## Search among crystals that contain germanium for a given minimum direct gap

The target was a minimum direct gap of 0.4 eV, within 0.1 eV, among 14 crystals that contain germanium. Each candidate was calculated separately with MS2 in GPAW. Before these calculations, all structures had been relaxed using rev-vdW-DF2. For all candidates, the mean atomic mass had been known in advance:

\begin{tabular}{lrr}
\hline
candidate & structure & mean atomic mass (u) \\
\hline
GeSe & Pnma & 76 \\
Ge2Sb2S5 & P-3m1 & 61 \\
GeS & Cmcm & 52 \\
GeSnSb4Te8 & P2/m & 121 \\
Ge2As2Te5 & P-3m1 & 104 \\
GeSnS2 & Pmc2\_1 & 64 \\
Ge4TeSe2S & Pm & 76 \\
GeS & Pnma & 52 \\
GeSnO2 & Cmc2\_1 & 56 \\
GePbO2 & P4/nmm & 78 \\
Ge2SeS & P2\_1/m & 64 \\
MgGeSn2O4 & Cm & 50 \\
Ge5Sn3TeSe7 & Pm & 87 \\
MgSi2GeO6 & R3 & 25 \\
\hline
\end{tabular}

The choice of candidates followed earlier results for crystals that contain germanium, in which a higher mean atomic mass mostly came with a smaller minimum direct gap.

The first candidate, GeS (Pnma), gave a minimum direct gap of 1.3 eV. Since the value was above the target, the search moved to a higher mean atomic mass with Ge4TeSe2S, at 76 u, which gave 0.8 eV. From the last two results, a straight line gave a mean atomic mass of roughly 95 u for the target. Ge5Sn3TeSe7, with 87 u, was nearest among those left and gave 0.6 eV. A linear estimate from the last two results placed the target near a mean atomic mass of 98 u. The closest remaining candidate was Ge2As2Te5, at 104 u, which gave 0.4 eV. This crystal was the one sought, and no further candidates were examined.